The question was at which strain along [0001] under uniaxial stress the uniaxial stress of Ti3SeS2 (P-6m2) came to -2.484 GPa, within 0.300 GPa. This was answered by PET-OMat-S calculations in UPET. The runs were limited to -1, -0.5, +0.5 and +1 %. No other settings were possible.

Started at +0.5 %. Result: 1.310 GPa. The value so far was too high. Since more stretching needs more tensile stress, the next run used -1 %, on the side this pointed to, and gave -2.503 GPa. The result lay within the tolerance, so the search stopped there. Interpolated between runs: exactly -2.484 GPa at about -0.993 %.